At which share of Te replaced by Se does the lattice parameter a of ZnCd3Te4 (P-43m) reach 6.0853 Å, within 0.0200 Å? This is answered with PBE calculations in Quantum ESPRESSO 7.5. The calculations are limited to 0, 25, 50, 75 and 100 %, and no other settings are possible.

The first run, at 0 %, gives 6.5160 Å. First run: extreme setting, value too high. Only the settings on one side remain, so 50 % comes next. Result: 6.2993 Å.

A linear estimate through the two latest runs points to about 99 %. Taking the nearest setting, 100 %, we obtain 6.0802 Å. That is within tolerance: 100 % gives 6.0802 Å, after three runs in all.